**Finding the biaxial strain in the (0001) plane that gives Ti2CS (P6_3/mmc) a wanted in-plane stress**

At which biaxial strain in the (0001) plane does the in-plane stress of Ti2CS (P6_3/mmc) reach 7.951 GPa, within 0.800 GPa? We answer this with PBEsol calculations in ABINIT 10.8.3. Only the settings -2, -1, +1 and +2 % are available for runs.

A first run at +1 % gives 3.824 GPa. The value is too low. Since more stretching needs more tensile stress, the next setting to try is +2 %, which gives 7.394 GPa. This meets the target within the tolerance, and the search ends.